## Which pressure gives LiCu4As2P (P4/mmm) the desired density of states near the Fermi level

We seek the pressure that brings the density of states near the Fermi level of LiCu4As2P (P4/mmm) to 0.298 states/eV per atom. The tolerance is 0.004 states/eV per atom. Calculations use PBEsol in GPAW 26.7.0. Calculations are available only at 0, 4, 8, 12 and 16 GPa.

A first run at 0 GPa yields 0.509 states/eV per atom. The search began at an end of the available settings. That result exceeds the target. The next candidate is 8 GPa, on the only side left. It yields 0.340 states/eV per atom. This moves toward the target but falls short. At 16 GPa, further on, the result is 0.287 states/eV per atom. Since the target lies between the runs at 8 GPa and 16 GPa, we choose 12 GPa. It gives 0.308 states/eV per atom. Results for 12 GPa and 16 GPa enclose the target of 0.298 states/eV per atom. These settings are neighbours, and both miss the tolerance. The best result is 0.308 states/eV per atom, for 12 GPa. Interpolating linearly gives an estimate of about 13.9 GPa.